Finding the share of Cu replaced by Ag that gives CuScO2 (R-3m) a wanted mean nearest-neighbour distance

Here we search for the share of Cu replaced by Ag that gives CuScO2 (R-3m) a mean nearest-neighbour distance of 2.0040 Å, within 0.0100 Å, using MACE-MPA-0 in MACE. The choice is limited to 0, 25, 50, 75 and 100 %, the only settings at which runs can be made.

Start with 75 %: the result is 2.0621 Å.

The value is too high. With only one run we cannot yet tell which direction lowers it, so a second run follows at 50 %: 2.0031 Å. That is close enough to 2.0040 Å, so we stop.